Which of 13 crystals of four elements has a formation energy of -1.457 eV/atom, within 0.100 eV/atom? The candidates were calculated one at a time with PBEsol in VASP to answer this.

Previous calculations supply the mean nearest-neighbour distance for all candidates, listed in the table that follows.

| candidate | structure | mean nearest-neighbour distance (Å) |
|---|---|---|
| CsKCa2P2 | Pmmm | 3.0593 |
| Na2IBrO6 | Cm | 1.8451 |
| In2B3Sb3As2 | Cm | 2.2849 |
| MoSnTe2S2 | Imm2 | 2.5469 |
| PdPt3SiGe3 | Pm | 2.4691 |
| Al8CoNi4Ag | P2/m | 2.4148 |
| Li4MgZn3As4 | P-43m | 2.5615 |
| Zn2SiGeN4 | P2_1 | 1.8418 |
| CdFe2Co4Si | R-3m | 2.3575 |
| LaYMgO4 | Aem2 | 2.0873 |
| Sr3TiMoO8 | R3m | 1.9321 |
| AlGa3InAs5 | C2 | 2.4755 |
| GePbH2O4 | I-42d | 1.4563 |

The choice of candidates was guided by a trend seen earlier for crystals of four elements: where the mean nearest-neighbour distance is larger, the formation energy is mostly higher as well. The first calculation, for Zn2SiGeN4, gives a formation energy of -0.631 eV/atom. To bring the value down, the search moves to a smaller mean nearest-neighbour distance and takes GePbH2O4 (1.4563 Å), which gives -1.398 eV/atom. This is the crystal the search was looking for, so no further candidates were examined.